From a set of 12 crystals of three elements, a crystal with a volume per atom of 31.558 Å³, within 1.000 Å³, is to be found by successive PBE+D4 calculations with VASP 6.6.1.

Known values of the mean atomic mass are given for all candidates in the following table.

| candidate | structure | mean atomic mass (u) |
|---|---|---|
| NaLi2Sb | Heusler | 40 |
| LiAlO2 | R-3m | 16 |
| Ba2TeSe | P4/mmm | 120 |
| In2AsP | P3m1 | 84 |
| AlGa2As3 | Imm2 | 65 |
| GaInTe2 | R3m | 110 |
| AlIn2P3 | P3m1 | 58 |
| GaAlAs2 | Pmc2_1 | 62 |
| Cd3SeS2 | C2 | 80 |
| MgCdS2 | P3m1 | 50 |
| ZnH2O2 | P-3m1 | 20 |
| Al3InP4 | P-43m | 40 |

Among crystals of three elements, a larger volume per atom has mostly been found together with a higher mean atomic mass in earlier work. The selection is guided accordingly.

The search begins with Al3InP4, for which a volume per atom of 21.406 Å³ is calculated.

The result lies below the target, and the next candidate is therefore Cd3SeS2, whose mean atomic mass is higher at 80 u. A value of 22.003 Å³ is obtained.

A higher mean atomic mass is sought next because the value is too low, and Ba2TeSe, with a mean atomic mass of 120 u, gives 39.317 Å³.

The target is estimated at a mean atomic mass of about 102 u by a straight line through the last two points, and GaInTe2, with 110 u, is the closest remaining choice. It gives 32.167 Å³.

This result is within the tolerance, so this crystal was identified as the one sought.